# Matching a target minimum direct gap across crystals of three elements

The goal is a minimum direct gap of 1.937 eV, within 0.100 eV, among 10 crystals of three elements. We calculate candidates one by one with PBEsol in ABINIT 10.8.3. Earlier calculations give the formation energy for every candidate, as the following table shows.

\begin{tabular}{lrr}
\hline
candidate & structure & formation energy (eV/atom) \\
\hline
ZrHfO4 & R-3m & -3.52 \\
LuGaO3 & R3c & -2.73 \\
SrMg2N2 & P4mm & -0.71 \\
AlGaO3 & R-3c & -2.43 \\
KLuS2 & R-3m & -1.90 \\
AlGa2As3 & P6\_3mc & -0.35 \\
Mg3ZnSe4 & P-6m2 & -1.00 \\
NbGaO4 & P2/c & -2.40 \\
YGaO3 & cubic perovskite & -2.54 \\
Al5Sb2P3 & R3m & -0.32 \\
\hline
\end{tabular}

The choice of candidates follows earlier results for crystals of three elements, in which those with a higher formation energy mostly show a smaller minimum direct gap.

First comes YGaO3, with a result of 3.439 eV. We need a lower result, so we take Mg3ZnSe4, with a higher formation energy of -1.00 eV/atom. The calculation gives 0.726 eV. Fitting a straight line to the last two results gives about -1.69 eV/atom for the formation energy. The closest candidate left is KLuS2 (-1.90 eV/atom), which yields 2.976 eV. We close the search with three runs done and no hit. The wanted crystal should have a formation energy between -1.90 eV/atom and -1.00 eV/atom, according to the results and the search rule, but the list of untried candidates holds none in that range. The closest value belongs to KLuS2, at 2.976 eV.